# Screening niobium-doped crystals that contain carbon for a crystal with a given substitution energy

We screen 11 niobium-doped crystals that contain carbon for a substitution energy of 0.749 eV, allowing 0.070 eV, with sequential MACE-MPA-0 calculations in MACE.

Earlier calculations provide the distance to the site's neighbours of each candidate, listed in the following table.

```
candidate	crystal structure	defect	mean distance to neighbours (Å)
MoSiC2	P3m1	Nb-doped, cell of 32 atoms	2.1379
Hf2Mo2C3	R3m	Nb-doped, cell of 28 atoms	2.1786
Ti3Ta3Al2C4	P3m1	Nb-doped, cell of 48 atoms	2.1560
Hf2CO	R-3m	Nb-doped, cell of 28 atoms	2.3307
GaMo2C	P6_3/mmc	Nb-doped, cell of 32 atoms	2.1400
TaVC2	R-3m	Nb-doped, cell of 28 atoms	2.2243
WMo2C3	P-6m2	Nb-doped, cell of 24 atoms	2.2360
Hf4TiC5	R-3m	Nb-doped, cell of 30 atoms	2.2799
HfSiC2	Cm	Nb-doped, −1.5% biaxial strain in the (11-20) plane, cell of 32 atoms	2.0540
HfTi3C3N	R3m	Nb-doped, cell of 32 atoms	2.2201
Zr5C3N2	R-3m	Nb-doped, cell of 30 atoms	2.2971
```

Among niobium-doped crystals that contain carbon, earlier results indicate that the distance to the site's neighbours and the substitution energy mostly rise together, with a larger distance to the site's neighbours pointing to a higher substitution energy. This guides the search.

1. Our first calculation, for Nb-doped HfTi3C3N, gives 0.439 eV.
2. The result lies below the target, which points to Nb-doped WMo2C3 with its larger distance to the site's neighbours of 2.2360 Å. It yields −0.239 eV.
3. The rule of thumb fails for Nb-doped WMo2C3, whose result lies further from the target. The distance to the site's neighbours alone thus does not determine the result, and we continue. A larger distance to the site's neighbours should raise the result, so we calculate Nb-doped Hf2CO, with 2.3307 Å, and find 1.305 eV.
4. A straight line through the last two results puts the target at a distance to the site's neighbours of about 2.2966 Å. Of the remaining candidates, Nb-doped Zr5C3N2 comes closest (2.2971 Å) and gives 1.028 eV.
5. A linear estimate from the last two results places the target near a distance to the site's neighbours of 2.2633 Å. The nearest remaining candidate, Nb-doped Hf4TiC5 with 2.2799 Å, yields 0.759 eV.

The value matches the target of 0.749 eV within the tolerance, so this crystal ends the search after five runs.